For 14 crystals of three elements I look for a minimum direct gap of 3.1 eV, allowing 0.1 eV. The minimum direct gap is calculated in VASP with r2SCAN+rVV10, one candidate after another. The following table collects the mean nearest-neighbour distances of the candidates, taken from earlier calculations.

| candidate | structure | mean nearest-neighbour distance (Å) |
|---|---|---|
| BaSnO3 | cubic perovskite | 2.236 |
| SnPb3O4 | I4mm | 2.234 |
| Ga2Ge2O5 | P-3m1 | 2.114 |
| ZnSn3O4 | P4mm | 2.133 |
| BePbS2 | P-6m2 | 2.341 |
| W2TeSe3 | P3m1 | 2.570 |
| GaInSe2 | Cm | 2.519 |
| ZnCdSe2 | P-3m1 | 2.549 |
| HfSeS | P2_1/m | 2.575 |
| In3As2P | I-4m2 | 2.597 |
| Mg3GeO4 | Cm | 1.992 |
| Sn2Se3S | Cm | 2.653 |
| Al4As3P | Pc | 2.409 |
| Zn2SeS | P-4m2 | 2.365 |

For crystals of three elements, earlier results show that a smaller minimum direct gap mostly comes with a larger mean nearest-neighbour distance. This guides my choice among the candidates.

The first candidate is GaInSe2, and its minimum direct gap comes out as 1.7 eV. The result stays under the target, so the next candidate should have a smaller mean nearest-neighbour distance. For Ga2Ge2O5, with 2.114 Å, I get 1.1 eV. The result for Ga2Ge2O5 moved away from the target, against the rule of thumb, so mean nearest-neighbour distance is not all that counts. I continue the search. Since the result lies below the target, I choose a candidate with a smaller mean nearest-neighbour distance. It is Mg3GeO4 (1.992 Å), and the result is 3.1 eV. This crystal fits 3.1 eV, and it ends the search after three runs.